# Biaxial strain in the (010) plane as a control on the density of AuSn8Sb (C222)

This search looks for the biaxial strain in the (010) plane that brings the density of AuSn8Sb (C222) to 7.93 g/cm³ within 0.01 g/cm³. All runs use PBEsol in VASP 6.6.1. Runs are possible at -0.75, 0, +0.75 and +1.5 % only, so the answer has to be one of these settings.

The search begins at 0 %, with a result of 7.89 g/cm³.

So far the result is too low, and because stretching a crystal usually lowers its density, the search moves to -0.75 %. There the calculation gives 7.93 g/cm³. This is within the tolerance, and the search ends after two runs.